Searching among films with (110) faces for a prescribed ionisation energy

Which of 13 films with (110) faces has an ionisation energy of 3.755 eV, within 0.100 eV, is examined here with HSE03 in VASP 6.6.1, the ionisation energy being calculated for one candidate at a time. The calculations were carried out on structures that had already been relaxed with PBE. Earlier calculations provide the band gap for each candidate, as summarized below.

```
candidate       crystal structure                     film  band gap (eV)
InCuTe2(110)                I-42d                    8.9 Å          1.256
Sb4Te3Se3(110)               C2/m                   14.0 Å          0.868
TiS2(110)                  Pca2_1                   12.7 Å          1.238
BN(110)               zinc blende                    5.1 Å          3.727
Li3As(110)                  Fm-3m                   15.2 Å          1.588
AlN(110)              zinc blende                    6.2 Å          3.412
Mg4SnPb(110)                    –  10 Å, Sn at the surface          0.251
ZnGeP2(110)                 I-42d                    3.9 Å          1.844
RbKIBr(110)                P4/mmm                   14.1 Å          4.788
Ga2SbP(110)                Pmn2_1                   10.7 Å          1.347
GaSb(110)             zinc blende                    8.8 Å          0.977
CdBiS2Br(110)                C2/m                    7.8 Å          2.666
Rb2KScH6(110)               Fm-3m                   13.0 Å          3.721
```

The choice of candidates was guided by earlier results for films with (110) faces, according to which those with a larger band gap mostly show a higher ionisation energy. The search is begun with Rb2KScH6(110), giving 5.230 eV. To lower the result, a crystal with a smaller band gap is selected: Li3As(110) (1.588 eV). Its calculation yields 4.267 eV. A straight line through the last two results places the target at a band gap of about 0.454 eV. Of the remaining candidates, Mg4SnPb(110) comes nearest (0.251 eV) and gives 3.701 eV. This crystal meets the target within the tolerance and is thus the one being looked for.